Here the task is to find which biaxial strain in the (001) plane gives Ge4TeSe2S (Pm) a band gap of 0.72 eV, within 0.01 eV, and PBEsol calculations in GPAW do the work. The crystal structures were relaxed beforehand with rVV10, and these calculations start from those structures. Keep in mind, though, that runs are possible at 0, +0.75, +1.5 and +2.25 % and nowhere in between.

Our opening run at 0 % yields 0.68 eV. An extreme setting was tried first, and its value is too low. The search therefore moves to the remaining side, starting with +0.75 %, which yields 0.72 eV. So we have hit the target of 0.72 eV within the tolerance, and it took two runs in total.